The goal is to find, among 9 crystals of space group P3m1 that contain oxygen, a crystal whose minimum optical phonon frequency is 115.8 cm⁻¹ to within 4.0 cm⁻¹. The minimum optical phonon frequency was computed with SevenNet-l3i5+D3(BJ) in SevenNet, candidate by candidate. From earlier calculations we already know the mean nearest-neighbour distance of every candidate:

| candidate | mean nearest-neighbour distance (Å) |
|---|---|
| LaAgSO | 2.41 |
| LaAgTeO | 2.44 |
| LaLuO3 | 2.28 |
| LuScO3 | 2.15 |
| LuYO3 | 2.24 |
| LaScO3 | 2.19 |
| LaYO3 | 2.34 |
| LaAgSeO | 2.46 |
| CaZrO3 | 2.16 |

Earlier results for crystals of space group P3m1 that contain oxygen show that a larger mean nearest-neighbour distance mostly goes with a lower minimum optical phonon frequency, so that's a useful guide for picking the next candidate.

The first candidate is LaAgSO, and its minimum optical phonon frequency comes out at 33.6 cm⁻¹. Since the result is below the target, I picked a crystal with a smaller mean nearest-neighbour distance, CaZrO3 with 2.16 Å, and got 160.2 cm⁻¹. A straight-line fit to the last two points suggests a mean nearest-neighbour distance of about 2.25 Å. That makes LuYO3 (2.24 Å) the best remaining pick, and it comes out at 115.9 cm⁻¹. This crystal fits 115.8 cm⁻¹, which means the search is over after three runs.